**Screening crystals of four elements for a target effective hole mass**

Which of 15 crystals of four elements has an effective hole mass of 1.95 mₑ, within 0.06 mₑ? I calculate the effective hole mass candidate by candidate with r2SCAN in GPAW. From earlier calculations I already have the band gap for every candidate:

| candidate | band gap (eV) |
|---|---|
| BeAl2P2S (P-6m2) | 0.737 |
| CsPbBrCl2 (P4/mmm) | 2.066 |
| MgSc2PbO6 (Imm2) | 0.992 |
| In2Ag2Te3S (C2) | 0.566 |
| Al2Ga2InSb5 (Cm) | 0.857 |
| CsKSn2P2 (P3m1) | 0.989 |
| Sr2HfTiO6 (Amm2) | 2.961 |
| Ga2CdGeAs4 (I-42m) | 0.450 |
| AlGa3Cd2Se8 (C2) | 2.058 |
| Cs2AgAuO2 (Amm2) | 1.669 |
| AlGaAg2Se4 (I-4) | 1.272 |
| Mg5ZnAl4N8 (P1) | 3.072 |
| ZrSiGe2O8 (Pm) | 2.121 |
| Ge2PbTe2Se (P3m1) | 0.819 |
| Ta3NbN4O4 (Cm) | 2.386 |

I guide the choice by a trend seen in earlier results for crystals of four elements: those with a larger band gap mostly have a larger effective hole mass. For the first candidate, AlGa3Cd2Se8, the result is 0.40 mₑ. The last value is too low. I continue with Sr2HfTiO6, whose band gap of 2.961 eV is larger, and get 1.33 mₑ. Since the result falls short of the target, I choose Mg5ZnAl4N8, with a larger band gap of 3.072 eV. It yields 1.91 mₑ. The target of 1.95 mₑ is met by Mg5ZnAl4N8, with 1.91 mₑ. This concludes the search after three runs.